For BaTiO3 (P4mm), the strain along [001] under uniaxial stress is sought that brings the volume per atom to 12.870 Å³, within 0.006 Å³, using vdW-DF-cx calculations in SIESTA. Only the settings -0.5, 0, +0.5 and +1 % can be computed.

The first run, at 0 %, gives 12.833 Å³. The current value is too low, and stretching a crystal usually gives it more volume. This points to +1 % as the next setting. It gives 12.908 Å³. The linear estimate from the last two runs is about +0.49 %. The closest setting available is +0.5 %, which gives 12.869 Å³. That result meets the target of 12.870 Å³ within the tolerance. The search stops after three runs.